We want the strain along [001] under uniaxial stress at which GaSbTeSe2 (Cm) has a volume per atom of 25.55 Å³, give or take 0.01 Å³. The runs below use PBE+D3(BJ) in VASP 6.6.1. For this one, runs can be done at 0, +1.2, +2.4 and +3.6 % and nowhere in between.

The first run, at 0 %, gives 25.42 Å³.

The value so far is too low. Since stretching a crystal usually gives it more volume, the next setting to try is +1.2 %, and that gives 25.48 Å³.

From the last two results, a straight line hits the target at roughly +2.6 %. The nearest setting, +2.4 %, gives 25.55 Å³.

That is within the tolerance, so the search stops here.